At which pressure does the volume per atom of LiZnAs (half-Heusler) reach 14.22 Å³, within 0.10 Å³? We answer this with PBEsol+U calculations in VASP 6.6.1. The available settings are 0, 4, 8, 12 and 16 GPa. Runs at any other setting are not possible.

We start at 0 GPa. The result is 16.77 Å³. So far the result is too high. Because pressure lowers the volume per atom, the next setting is 4 GPa. It gives 15.82 Å³. We draw a straight line through the last two results. It meets the target near 10.7 GPa. We run at 12 GPa, the closest setting, and get 14.50 Å³. Still not there. We continue in the same direction to 16 GPa, which gives 14.01 Å³. The search ends without a match. The settings 12 GPa and 16 GPa are next to each other, and 14.22 Å³ lies between their results. Both miss the tolerance. 16 GPa comes closest, at 14.01 Å³. Linear interpolation between the two gives about 14.3 GPa.